Crystals of space group R-3m: selection by minimum direct gap

Question: which of 9 crystals of space group R-3m has a minimum direct gap of 5.79 eV, within 0.20 eV? The minimum direct gap is calculated with DD-r2SCANH in VASP, one candidate at a time. Relaxation of the structures was done first, with HSE06. Known beforehand is the mean atomic mass of every candidate:

\begin{tabular}{lr}
\hline
candidate & mean atomic mass (u) \\
\hline
CaZnO2 & 34 \\
AlAgS2 & 50 \\
SrZnO2 & 46 \\
NaGaO2 & 31 \\
KN3 & 20 \\
LiGaO2 & 27 \\
NaN3 & 16 \\
AlAgO2 & 42 \\
GaAgO2 & 52 \\
\hline
\end{tabular}

For crystals of space group R-3m, a higher mean atomic mass has mostly gone with a smaller minimum direct gap in earlier results, and the choice follows this.

The search starts with NaN3, which gives 8.33 eV.

Since the value is too high, the next candidate has a higher mean atomic mass: NaGaO2, with 31 u. Result: 3.83 eV.

A linear estimate puts the target at a mean atomic mass of about 24 u. LiGaO2, at 27 u, is the nearest remaining candidate and gives 5.90 eV.

That is the crystal we were looking for, found after three runs.